The question for AlCu (C2/m) is at which share of Cu replaced by Ni its lattice parameter a reaches 11.605 Å, within 0.020 Å. I am answering it with PBEsol calculations in SIESTA 5.4.2. My runs are restricted to 0, 20, 60, 80 and 100 %.

I started at 60 %, which gives 11.774 Å. The value is too high so far. With only one point the direction is unknown, so next I calculated at 100 % and got 11.501 Å. Drawing a straight line through the last two results, I estimate the target at roughly 85 %. I ran the closest available setting, 80 %, and got 11.594 Å. This result lies within the tolerance, and I ended the search at this point.